This page records a search for the strain along [010] under uniaxial stress that brings the volume per atom of BaTiO3 (Amm2) to 13.647 Å³ (tolerance 0.030 Å³), using PBE as implemented in GPAW. Calculations are available only at -1.5, 0, +1.5 and +3 %.

Starting at 0 %, the calculation returns 13.473 Å³. So far the value is too low. It is known that stretching a crystal usually gives it more volume. The search therefore continues with +3 %, and the result is 13.825 Å³. A straight line through the last two runs reaches the target at about +1.5 %. The nearest available setting, +1.5 %, gives 13.644 Å³. The result is within the tolerance, so no further runs are needed. The search required three runs in total.